For ZrTiPb2O6 (Pmm2), the volume per atom should come to 13.98 Å³, within 0.01 Å³. Calculations with r2SCAN in VASP 6.6.1 determine the biaxial strain in the (010) plane needed. Calculations are available only at the following settings: 0, +0.5, +1 and +1.5 %.

At +1.5 %, the result is 14.07 Å³. The value so far is too high. Since stretching a crystal usually gives it more volume, the next run moves to +0.5 %, which gives 13.89 Å³.

A straight line through the last two runs reaches the target at about +1.00 %. The nearest available setting is +1 %, which gives 13.98 Å³. With this value inside the tolerance, no further runs are needed.